I want to find the biaxial strain in the (001) plane at which TiTaSiGe (Pmmm) has a volume per atom of 15.56 Å³, within 0.03 Å³. For this I use r2SCAN in GPAW. Keep in mind that the only settings I am able to compute are -2, -1, 0, +1 and +2 %.

The first run, at 0 %, gives 15.73 Å³. The current result is too high. I use the fact that stretching a crystal usually gives it more volume, so -2 % is the natural next step. It gives 15.40 Å³.

Drawing a straight line through the last two results, I expect the target near -1.0 %. I take the closest available setting, -1 %, and get 15.56 Å³. That is within the tolerance, so I stop here.

Here I summarise all of the runs above, keeping the order in which I made them.

| strain (%) | volume per atom (Å³) |
|---|---|
| 0 | 15.73 |
| -2 | 15.40 |
| -1 | 15.56 |